### Tuning the mean nearest-neighbour distance of HfTaSe4 (single layer) through the strain along the line at right angles to a shortest lattice vector under uniaxial stress

We look for the strain along the line at right angles to a shortest lattice vector under uniaxial stress that brings the mean nearest-neighbour distance of HfTaSe4 (single layer) to 2.620 Å (tolerance 0.001 Å), calculating with PBE in CP2K. Keep in mind that runs are restricted to -2, -1, 0, +1 and +2 %.

At 0 %, the result is 2.628 Å.

We are too high at the moment. Since stretching a crystal usually moves its atoms apart, −2 % is the sensible next step. It comes out at 2.620 Å. That matches 2.620 Å within the tolerance, so no more runs are needed.